Looking through crystals of space group R-3 that contain oxygen for the right minimum direct gap

My goal was to find, among 9 crystals of space group R-3 that contain oxygen, one whose minimum direct gap comes to 5.2 eV within 0.2 eV. I ran LDA calculations in CP2K for one candidate at a time.

Here is the formation energy for each candidate, taken from earlier calculations:

| candidate | formation energy (eV/atom) |
|---|---|
| MgSnO3 | -2.28 |
| CaSnO3 | -2.50 |
| La2SnPbO6 | -2.57 |
| Al3GaO6 | -2.98 |
| NaBiO3 | -1.24 |
| CdSnO3 | -1.60 |
| ScAl3O6 | -3.40 |
| CaPbO3 | -2.08 |
| CaGeO3 | -2.57 |

Among crystals of space group R-3 that contain oxygen, a higher formation energy has mostly gone with a smaller minimum direct gap in earlier results. I let that steer which candidate to try.

I began with La2SnPbO6 and found a minimum direct gap of 2.6 eV. That was too low. I tried ScAl3O6 next, with a formation energy of -3.40 eV/atom, which is lower, and found 5.3 eV. So this one fits, and I did not need to look further.